This part concerns ZrO2 (I4_1/amd). Using PBE calculations in SIESTA, I search for the thickness of a film with (001) faces at which its minimum direct gap is 3.13 eV, give or take 0.01 eV. I have set up calculations at 8.1, 10.8, 13.5 and 16.2 Å only. Settings between these values are not possible.

I started at 8.1 Å, which gives 3.22 eV. Since the first value, taken at one end of the available settings, was too high, the remaining candidates all lie on a single side. Next comes 10.8 Å, and it gives 3.13 eV. This is within the tolerance, so I stopped the search after two runs.